### Looking through crystals of space group I-42m for a given mean nearest-neighbour distance

Our task is to find, among 14 crystals of space group I-42m, a crystal with a mean nearest-neighbour distance of 2.50 Å, within 0.02 Å. Each candidate gets its own PBE calculation in the unnamed code. Here is the mean atomic mass for all the candidates, known before we begin:

```
candidate    mean atomic mass (u)
Cu2ZnSnS4                    54.9
Cu3SbSe4                     78.5
SrNb2PbO6                    57.7
AlGaAg2Se4                   78.5
Li4VMnCo2P4                  31.3
Be3CoO4                      18.7
GaCd2CuS4                    60.8
Cu2HgSnSe4                   95.3
Sr3Li4PbN4                   46.2
TiTa2SnO8                    54.7
HfTi3S8                      48.2
CdAu2GeSe4                  111.9
BaCaHf2O6                    63.0
YScAl2O6                     28.4
```

We lean on a trend from earlier results. In crystals of space group I-42m, the ones with a higher mean atomic mass mostly show a larger mean nearest-neighbour distance, and that tells us where to look.

Our first calculation, for HfTi3S8, gives a mean nearest-neighbour distance of 2.38 Å. Too low. We move to a higher mean atomic mass and take BaCaHf2O6, whose mean atomic mass is 63.0 u. It gives 2.20 Å. That goes against the rule of thumb: BaCaHf2O6 takes us away from the target. Clearly mean atomic mass isn't the whole story, so we continue. Since we're below the target, we try Cu2HgSnSe4, with its higher mean atomic mass of 95.3 u. It gives 2.50 Å. Here we find it: this is the crystal we are after.